## Dependence of the mean nearest-neighbour distance of ZrHf2S6 (C2/m) on biaxial strain in the (001) plane

The target is a mean nearest-neighbour distance of 2.5491 Å ± 0.0020 Å for ZrHf2S6 (C2/m). The biaxial strain in the (001) plane is varied, and each setting is evaluated with PBE+D3(BJ) in VASP. Runs can be carried out at -3, -1.5, 0, +1.5 and +3 % and at no other settings.

The first run, at -1.5 %, gave 2.5265 Å. Because stretching a crystal usually moves its atoms apart, a result that is too low indicates on which side the next setting lies. 0 % was therefore run, giving 2.5373 Å. A straight line through the last two runs reaches the target at about +1.6 %. The nearest available setting, +1.5 %, gave 2.5484 Å. The required value of 2.5491 Å is reproduced within the tolerance. No further settings were tried.

For reference, the runs described above are tabulated below in order of execution.

```
strain (%)	mean nearest-neighbour distance (Å)
-1.5	2.5265
0	2.5373
1.5	2.5484
```